For Al2SbAs (Pmm2), the share of As replaced by P is sought at which the Debye temperature equals 326.9 K to within 2.0 K. The runs were made in UPET with PET-OMat-S. Runs are possible at 0, 33.3, 66.7 and 100 % and at no other settings.

A first run was made at 66.7 %, giving 347.6 K.
This value is too high, and from a single run the direction of the correction cannot be told, so a second run was made at 33.3 %. It gave 331.7 K.
The next run was made further along, at 0 %, because the last step had not gone far enough. It gave 323.3 K.
Neither 0 % nor 33.3 % gives a result within the tolerance, although the target of 326.9 K lies between their results and no setting exists between them. The setting 0 % comes closest, with 323.3 K. A linear estimate puts the target at about 14 %.